**Tuning the minimum direct gap of Ga2In2Se3S (single layer) by biaxial strain in its plane**

At which biaxial strain in its plane does the minimum direct gap of Ga2In2Se3S (single layer) reach 1.449 eV, within 0.040 eV? This was determined by PBE calculations in GPAW 26.7.0. Results can be obtained at 0, +1.2, +2.4 and +4.8 %, but not at intermediate or further settings.

At 0 %, the initial calculation yields 1.653 eV.

With the first run at the outermost setting and its value too high, only settings on the opposite side are left to consider. The next run, at +2.4 %, gives 1.236 eV.

According to a straight line through the last two values, the target should be met at roughly +1.2 %. The run at +1.2 %, the nearest setting available, gives 1.434 eV.

This value meets the target within the tolerance, and the search is therefore complete.